The aim is to locate the pressure for which the band gap of GaAs (zinc blende) comes to 0.569 eV within 0.030 eV, using PBEsol in Quantum ESPRESSO. Keep in mind that the available settings are limited to 0, 1.5, 3 and 6 GPa.

A first calculation at 0 GPa comes out at 0.420 eV.
The first run used the setting at the very end of the range, and its result was too low, so the search continued with the settings on the only side left, beginning with 1.5 GPa. It gave 0.567 eV.
That meets the target within the tolerance, so we can stop here.